## Screening films with (010) faces for a target ionisation energy

This search goes through 11 films with (010) faces, calculating the ionisation energy of each in turn with LDA in VASP, until one reaches 6.57 eV within 0.10 eV. The band gap of each candidate is known from earlier calculations, as listed below.

| candidate | crystal structure | film | band gap (eV) |
|---|---|---|---|
| Pb2SeS(010) | C2/m | 8.4 Å | 1.0 |
| SiSn(010) | Imm2 | 8.4 Å, H-capped | 0.2 |
| LuTaO4(010) | Pc | 10.1 Å | 3.7 |
| V2O5(010) | Pmmn | 11.6 Å | 0.7 |
| Ge2Sb2Se5(010) | Cm | 5.6 Å | 0.8 |
| Ga2S3(010) | Cc | 6.3 Å | 1.9 |
| GaAl3As4(010) | Cm | 9.9 Å | 1.4 |
| AlIn2Sb2As(010) | Imm2 | 13.2 Å | 0.5 |
| NbAlO4(010) | Cmmm | 6.5 Å | 2.9 |
| GeSnTe2(010) | Cm | 6.4 Å | 0.2 |
| LuScAlN3(010) | Imm2 | 4.5 Å | 0.9 |

Earlier results for films with (010) faces show that those with a larger band gap mostly have a higher ionisation energy. This guides the choice. A first calculation, for Ge2Sb2Se5(010), returns 4.71 eV. With the value too low, NbAlO4(010) is tried next for its larger band gap of 2.9 eV. Result: 7.39 eV. From the last two results, a straight line points to a band gap near 2.3 eV. Running Ga2S3(010), at 1.9 eV, gives 6.56 eV. That matches the target of 6.57 eV, so this is the crystal the search was looking for. Total: three runs.